This brief records a search for the thickness of a film with (11-20) faces that brings the mean nearest-neighbour distance of InAlN2 (R3m) to 1.8953 Å, to within 0.0010 Å, using PBEsol as implemented in VASP. Only the settings 5, 6.6, 8.3 and 9.9 Å are accessible to the calculations.

The search begins at 8.3 Å, which gives 1.9151 Å.

This is too high. As a single run does not show which direction to take, a second run is made at 6.6 Å. It gives 1.9006 Å.

The change was in the right direction but insufficient. Continuing to 5 Å yields 1.8955 Å.

With this result inside the tolerance, the search stops.